**Finding the pressure at which Mn2NiAuSb2 (R3m) reaches a target mean nearest-neighbour distance**

The target for Mn2NiAuSb2 (R3m) is a mean nearest-neighbour distance of 2.5525 Å, within 0.0040 Å. The setting to find is the pressure, and PET-OMat-S calculations in UPET are used for it. The choice is limited to 0, 2, 4, 6 and 8 GPa. Settings in between can't be run.

Run one is at 8 GPa and yields 2.5199 Å.

So far the result is too low. We know that pressure usually brings the atoms closer together. That points to 4 GPa, which gives 2.5521 Å.

Good enough. The search is finished.